We want the pressure at which GaIn6SbAs6 (R3m) has a mean nearest-neighbour distance of 2.6377 Å, to within 0.0010 Å. The runs use MACE-MPA-0 in MACE. The available settings are 0, 0.5, 1 and 1.5 GPa. There are no runs at any other setting.

At 0 GPa, the result is 2.6542 Å.

We know that pressure usually brings the atoms closer together. With the current value too high, that points to 1 GPa, and the run there gives 2.6379 Å.

Inside the tolerance. The search finishes after two runs.